Using VASP 6.6.1 with PBEsol, runs for TaNO (C2/m) at different values of strain along [100] under uniaxial stress are made until the uniaxial stress comes within 0.4 GPa of -4.0 GPa. Runs can be done at -1.6, -0.8, +0.8 and +1.6 % only.

Starting point -0.8 % yields -2.0 GPa.

With the value too high and the fact that more stretching needs more tensile stress, -1.6 % is the next setting to run. It yields -4.2 GPa. Close enough to -4.0 GPa. Done after two runs.